Which strain along [1-100] under uniaxial stress gives Te (P3_221) the transverse strain we want?

For Te (P3_221), which strain along [1-100] under uniaxial stress gives a transverse strain of 0.14 %, within 0.03 %? I find out by running PBE+D3(BJ) calculations in the unnamed plane-wave code. Runs are available at -1, -0.5, +0.5 and +1 % and at no other setting.

The first calculation is at +1 %. It gives -0.27 %.

The value so far is too low. Since a crystal that is stretched in one direction usually shrinks across it, I know which side to search on, and I try -0.5 % next. It gives 0.14 %.

At -0.5 % I get 0.14 %, which meets the target of 0.14 %. The search took two runs.